**Searching crystals of two elements for a target band gap**

The task is to find which of 10 crystals of two elements has a band gap of 3.36 eV, within 0.20 eV. The band gap is calculated for one candidate at a time, with HSE06 in the unnamed code. The mean atomic mass needs no calculation here. The known values are listed below.

```
candidate            mean atomic mass (u)
BaS (NiAs type)                        85
K2Se (antifluorite)                    52
TaBr5 (C2/m)                           97
KBr (zinc blende)                      60
TeO2 (P2_12_12_1)                      53
SiO2 (I-42d)                           20
SiO2 (P3_121)                          20
BaTe (rock salt)                      132
BaS3 (P-42_1m)                         58
LaP (zinc blende)                      85
```

The candidates are crystals of two elements. For such crystals of two elements, earlier results link a higher mean atomic mass with a smaller band gap in most cases. The choice relies on this link.

The opening candidate is KBr, with a result of 5.37 eV.

This lies above the target. The search moves to a higher mean atomic mass. The candidate is TaBr5 (97 u), and it gives 2.95 eV.

That is too low. The next candidate has a lower mean atomic mass. It is BaS, with a mean atomic mass of 85 u. It gives 3.37 eV.

The match is found. The search ends here, after three runs.